The task is to find, among 10 films with (11-20) faces, a crystal with an electron affinity of 4.315 eV within 0.080 eV. We use r2SCAN in VASP and treat the candidates one by one. The crystal structures used here come from an earlier relaxation with PBE.

The table below lists the band gap for every candidate, taken from earlier calculations.

| candidate | crystal structure | film | band gap (eV) |
|---|---|---|---|
| AlInP2(11-20) | R3m | 8.1 Å | 1.794 |
| ScTlS2(11-20) | P6_3/mmc | 9.5 Å | 1.760 |
| CsMgCl3(11-20) | – | 7 Å, Cl at the surface | 5.627 |
| BN(11-20) | wurtzite | 11.5 Å | 4.564 |
| AlAgO2(11-20) | R-3m | 8.7 Å | 1.773 |
| Pb2TeSe(11-20) | R-3m | 4.5 Å | 1.588 |
| Al2O3(11-20) | R3m | 10.6 Å | 3.956 |
| AlInSbP(11-20) | P3m1 | 6.5 Å | 1.034 |
| GaAlSb2(11-20) | R3m | 6.6 Å | 0.263 |
| SrSb2O6(11-20) | P-31m | 5.4 Å | 2.724 |

The choice of the next candidate follows a trend seen in earlier results for films with (11-20) faces: a larger band gap mostly comes with a smaller electron affinity.

We take CsMgCl3(11-20) first and obtain an electron affinity of 1.486 eV.

We are below the target and move to AlInSbP(11-20), whose band gap of 1.034 eV is smaller. This gives 4.318 eV.

The result meets the target of 4.315 eV, so this crystal is the one sought.